### The share of S replaced by Se needed for a chosen volume per atom in AlGaS3 (Cm)

The question is at which share of S replaced by Se the volume per atom of AlGaS3 (Cm) reaches 21.56 Å³, within 0.20 Å³. We answer it with PBEsol calculations in GPAW. The available runs are at 0, 33.3, 50, 83.3 and 100 % only.

The first calculation is at 100 %, and it gives 22.13 Å³. The first run used an end of the available range and gave a value above the target. Only settings on one side remain, so 83.3 % is run next. It gives 21.49 Å³. That is inside the tolerance. No further runs are needed. Exactly 21.56 Å³ lies, by interpolation, at about 85.1 %.